For MgCl2 (R-3m), the pressure is adjusted until the lattice parameter c comes to 17.59 Å, within 0.06 Å. The lattice parameter c is calculated with PBE+D3(BJ) in VASP. Runs are available only at 0, 1, 2 and 4 GPa.

At 1 GPa, the first run gives 17.08 Å. So far the result is too low. Because pressure usually shortens the lattice parameters, the search moved to 0 GPa. That run gave 17.57 Å. The search finished after two runs. The last result is within the tolerance.